# Pressure needed to reach a target elastic constant C12 in AlCo (CsCl type)

The task is to find the pressure at which AlCo (CsCl type) has an elastic constant C12 of 169.4 GPa, to within 2.0 GPa. The calculations use PBEsol in VASP. For this question, results exist at 0, 3, 6, 9 and 12 GPa only.

A first calculation at 0 GPa yields 139.8 GPa. Run one used an extreme setting and fell short of the target. With only one direction left to try, 3 GPa came next and gave 149.7 GPa. Drawing a straight line through the last two points gives about 9.0 GPa for the target. The nearest setting we can use is 9 GPa. It gives 169.5 GPa. This meets the target within the tolerance, and the search stops after three runs.